**Finding the pressure that gives Zr3NbO8 (I4/mmm) a chosen volume per atom**

What pressure brings the volume per atom of Zr3NbO8 (I4/mmm) to 10.73 Å³? We accept anything within 0.01 Å³ and find it with PBE calculations in the unnamed code. The settings we can run are 0, 1.5, 3, 4.5 and 6 GPa, and those are the only ones available to us.

At 0 GPa, our first calculation comes out at 10.98 Å³. The result is too high. It helps to recall that pressure lowers the volume per atom. Following that, we try 3 GPa, which gives 10.85 Å³. If we draw a straight line through the last two points, it hits the target near 5.8 GPa. So we run at 6 GPa, the closest available setting, and get 10.73 Å³. That is within the tolerance, and the search stops after three runs.